This brief seeks the biaxial strain in the (001) plane that brings the mean nearest-neighbour distance of V6GaSi (Pm-3) to 2.365 Å within 0.004 Å, using PET-MAD-S 1.6 in UPET. Runs can be performed only at -4.5, -3, -1.5 and 0 %.

First run: 2.381 Å at 0 %. The value so far is too high. Since stretching a crystal usually moves its atoms apart, the next setting is -3 %, which gives 2.341 Å. By a linear estimate the target lies at about -1.2 %. The nearest setting is -1.5 %, and it returns 2.368 Å. That meets the target of 2.365 Å within the tolerance, and the search stops after three runs.